At which biaxial strain in the (001) plane does the mean nearest-neighbour distance of HfSiO4 (I-4m2) reach 1.8211 Å, within 0.0007 Å? Calculations with LDA in VASP answer this. Calculations can be done at -1.5, -0.75, 0, +0.75 and +1.5 % and at no other setting.

At 0 %, the first run gives 1.8176 Å. It is known that stretching a crystal usually moves its atoms apart. With the current value too low, the search continues at +1.5 %, which yields 1.8250 Å. The last two runs, joined by a straight line, point to about +0.71 %. At +0.75 %, the nearest setting available, the result is 1.8213 Å. This agrees with 1.8211 Å to within the tolerance, and the search is complete.